This page records a search among 9 crystals of space group I-42d for a maximum zone-centre phonon frequency without LO shift of 311.0 cm⁻¹, with a tolerance of 20.0 cm⁻¹. Each candidate is calculated in turn with PBE in VASP. The table below lists the mean nearest-neighbour distance for each candidate, taken from earlier calculations.

```
candidate	mean nearest-neighbour distance (Å)
CdSiAs2	2.47
AlCuSe2	2.43
In2AsP	2.61
SnS2	2.43
LiBS2	2.06
GaAgTe2	2.71
ZnBeO2	1.76
InAgSe2	2.65
LiAlTe2	2.68
```

For crystals of space group I-42d, previous results suggest that the maximum zone-centre phonon frequency without LO shift is usually lower when the mean nearest-neighbour distance is larger. This steers the search. The first candidate is InAgSe2, and its maximum zone-centre phonon frequency without LO shift comes out as 192.0 cm⁻¹. The value falls short of the target, which points to a smaller mean nearest-neighbour distance. The next candidate is SnS2, with 2.43 Å, giving 337.7 cm⁻¹. From a straight line through the last two results, the mean nearest-neighbour distance we want is about 2.47 Å. The nearest remaining candidate is CdSiAs2 (2.47 Å), giving 367.6 cm⁻¹. With CdSiAs2, the result moves further from the target rather than closer, so the mean nearest-neighbour distance alone cannot guide the search. We keep going. Since the value is too high, a crystal with a larger mean nearest-neighbour distance comes next. That is In2AsP, at 2.61 Å, and it yields 301.0 cm⁻¹. This is the crystal in question, found after four runs.